## Y2O3 (Ia-3): mean nearest-neighbour distance as controlled by biaxial strain in the (001) plane

The question addressed here is what biaxial strain in the (001) plane gives Y2O3 (Ia-3) a mean nearest-neighbour distance of 2.2384 Å, to within 0.0009 Å. Each step is a calculation with PET-OMat-S+D3(BJ), carried out in UPET. The available settings are limited to -1.5, -1, -0.5 and 0 %.

Run 1 is at 0 % and gives 2.2461 Å. The value so far is too high. Since stretching a crystal usually moves its atoms apart, the next run used -0.5 %, which gave 2.2414 Å. The last two runs, joined by a straight line, point to about -0.82 %. Taking the nearest available setting, -1 %, gives 2.2367 Å. The settings -1 % and -0.5 % are adjacent, and their results bracket 2.2384 Å. Neither is close enough, so no setting is accepted. The nearest result is 2.2367 Å, from -1 %, and a straight line between the two points crosses the target at about -0.82 %.

The table below lists every run described above, in the order in which they were carried out.

\begin{tabular}{lr}
\hline
strain (\%) & mean nearest-neighbour distance (Å) \\
\hline
0 & 2.2461 \\
-0.5 & 2.2414 \\
-1 & 2.2367 \\
\hline
\end{tabular}